### Search over pressure for the shear modulus of ZrN (rock salt)

Goal: find the pressure at which the shear modulus of ZrN (rock salt) reaches 165 GPa, within 1 GPa. Calculated with PBEsol in VASP. We can compute at 0, 2.5, 5 and 10 GPa and at no other settings.

Started at 0 GPa. Result: 158 GPa. Too low at the first run, which sat at the edge of the settings. So we can only go one way. The next run uses 2.5 GPa. Result: 161 GPa. By a straight line through the last two points, the target lies at about 5.8 GPa. The run at 5 GPa, the closest setting available, gives 165 GPa. That is within the tolerance. We stop here.